A survey of crystals of three elements in search of a wanted band gap

Which of 12 crystals of three elements has a band gap of 2.70 eV, within 0.20 eV? We answer this by calculating candidates one by one with RPBE in SIESTA. All structures were first relaxed with r2SCAN and then used as they were. We already know the mean atomic mass of every candidate, as the table below shows.

```
candidate  structure  mean atomic mass (u)
HfNb5N6         C2/m                 60.59
Ta2WC3         P-3m1                 96.96
La4Y2O9         C2/m                 58.50
ScTaO4         P-4m2                 48.32
NbMo2N3        P-6m2                 54.47
Cu3Ag3Sn2       P4mm                 93.96
ScTaO4          C2/c                 48.32
ScCuTe2         P3m1                 90.93
SiGe5N8           Pm                 35.95
ZnPtO3          Cmcm                 61.69
La3AlO6       Cmc2_1                 53.97
Sr3Sn2O7      I4/mmm                 51.02
```

The choice is guided by a trend seen in earlier results for crystals of three elements: a higher mean atomic mass mostly comes with a smaller band gap. The first candidate is Cu3Ag3Sn2, and its band gap comes out as 0.00 eV. The result is too low. Following the rule of thumb, we pick ZnPtO3, which has a lower mean atomic mass of 61.69 u, and obtain 1.22 eV. The value lies below the target, so the next candidate should have a lower mean atomic mass. We choose ScTaO4 (P-4m2) (48.32 u) and obtain 2.58 eV. It matches the target of 2.70 eV, and the search stops with this crystal.